With PET-OMat-S in UPET 0.3.1, the longitudinal speed of sound of 14 crystals that contain vanadium is calculated in turn to find one within 0.20 km/s of 6.14 km/s. Known values of mean atomic mass for the candidates:

```
candidate	structure	mean atomic mass (u)
VZnNi	Imm2	58.34
Ti2VMn4W	R-3m	68.78
V6CoRh	Pm-3	58.44
Ta2Nb2VN5	P-6m2	66.87
Ta2VMo3	P4/mmm	116.78
ZrV3Si4	Pm	44.55
VSiGe	F222	50.55
V2GePb	Pmmm	95.43
Nb2VCN2	Amm2	46.13
V5MoN6	P-6m2	36.23
HfVO4	Pmn2_1	48.90
VPdSi2	Pmc2_1	53.38
HfVNi4	Pmmn	77.37
Mg2VO3	Immm	24.59
```

Among crystals that contain vanadium, a higher mean atomic mass mostly goes with lower values of longitudinal speed of sound, according to earlier results. The search uses this.

The first candidate is Mg2VO3, with a longitudinal speed of sound of 8.54 km/s. The value is too high, so VZnNi is tried next for its higher mean atomic mass of 58.34 u. It gives 5.43 km/s. Through the last two results, a straight line meets the target near a mean atomic mass of 50.64 u. VSiGe, with 50.55 u, is closest of those left and gives 7.08 km/s. A straight line through the last two results puts the target at a mean atomic mass of about 54.99 u. Of the crystals left, VPdSi2 comes nearest (53.38 u), and it gives 6.16 km/s. That meets the target of 6.14 km/s, and the search stops after four runs.